Search for the biaxial strain in the (0001) plane at which MoS2 (P6_3/mmc) reaches a target effective hole mass

For MoS2 (P6_3/mmc), the biaxial strain in the (0001) plane is varied until the effective hole mass is 0.683 mₑ within 0.006 mₑ. All runs use GLLB-SC in GPAW. The crystal structures had been relaxed with PBE+D3(BJ) before these calculations. Calculations can be run at -1, 0, +1 and +2 % only.

A first run at 0 % yields 0.705 mₑ.

Too high. With one run the direction is unknown, so a second run is made at -1 %: 0.764 mₑ.

That step went the wrong way. Reversing to +1 % gives 0.679 mₑ.

The result is within the tolerance, and the search stops.